For Si3Ge3SnC (Cm), the biaxial strain in the (010) plane is varied until the in-plane stress reaches -1.058 GPa, within 0.200 GPa. Each value comes from PET-OMAD-S in UPET 0.3.1. Only the settings -1.5, -0.75, +0.75 and +1.5 % are available for runs.

The search begins at +0.75 %, with a result of 1.189 GPa. More stretching needs more tensile stress. With the value so far too high, the search continues at -0.75 %, which yields -1.103 GPa.

The result lies within the tolerance, and the search ends after two runs. The runs suggest, by interpolation, that exactly -1.058 GPa lies at about -0.721 %.